## B4PN3 (R-3m): number of layers required for a target band gap

We seek the number of layers at which the band gap of B4PN3 (R-3m) reaches 2.831 eV within 0.030 eV, using calculations with PBE+D3 in VASP 6.6.1. Before the calculations, each structure was relaxed with r2SCAN+D3(BJ). Runs exist for 1, 2, 3 and 5 layers and for no other setting.

At 3 layers, the first run yields 2.643 eV. The value is too low. Since a single run gives no direction, a second run follows at 2 layers, giving 2.811 eV. The result matches the target of 2.831 eV within tolerance, and no further runs are needed.